The aim is to find the biaxial strain in the (001) plane that brings the mean nearest-neighbour distance of AlGa2Sb2As (Imm2) to 2.528 Å, to within 0.002 Å. Calculations use MS2 in VASP. We can run at -3, -2, -1 and 0 % only.

A first run at -1 % returns 2.550 Å.
Next comes -3 %, chosen because stretching a crystal usually moves its atoms apart and the value so far is too high. This run gives 2.529 Å.
That is close enough to the target of 2.528 Å, and the search stops here.